We search 9 crystals of space group R-3m for a bulk modulus of 148.2 GPa, within 8.0 GPa, calculating one candidate at a time with PBEsol in VASP. For reference, the table lists the volume per atom of each candidate, taken from earlier calculations.

```
candidate	volume per atom (Å³)
InOF	11.86
LiAg3H4F8	12.36
RbYF4	16.69
YInN2	13.38
LuHf2B6	10.06
Mg2SeS	18.76
Ba2SbCl	38.07
CsInS2	26.29
TaMo2B6	8.80
```

Earlier results for crystals of space group R-3m show that those with a larger volume per atom mostly have a lower bulk modulus, and we use this to guide the choice of the next candidate.

Beginning with CsInS2, we find a bulk modulus of 46.7 GPa.

The value is too low. A smaller volume per atom should help, so we take RbYF4, whose volume per atom is 16.69 Å³, and obtain 54.7 GPa.

As this falls short, the next choice is TaMo2B6, whose volume per atom of 8.80 Å³ is smaller, and its result is 312.8 GPa.

Taking the last two results as points on a straight line places the target at a volume per atom near 13.83 Å³. With 13.38 Å³, YInN2 is the nearest remaining candidate. It gives 172.2 GPa.

After four runs, the search stops without finding the crystal it was meant to find. The rule behind the search and the values obtained so far place the wanted volume per atom between 13.38 Å³ and 16.69 Å³, but no remaining candidate has a volume per atom in that range. Of the crystals computed, YInN2 came closest, with 172.2 GPa.